### Finding the strain along [100] under uniaxial stress that gives YScIn2N4 (P2/m) a set band gap

Task: find the strain along [100] under uniaxial stress at which the band gap of YScIn2N4 (P2/m) reaches 1.759 eV within 0.004 eV, using PBE calculations in CP2K 2026.2. Before these calculations, the structures were relaxed using PBEsol. Runs are possible only at -0.5, 0, +0.5 and +1 %.

Start at −0.5 %, which gives 1.836 eV. Since the first run, at an end setting, already gave a value that is too high, only one side is left. Next: +0.5 %, giving 1.788 eV. A linear estimate puts the target at about +1.10 %, so +1 % is next and gives 1.756 eV. The result is close enough to 1.759 eV, so the search is complete after three runs.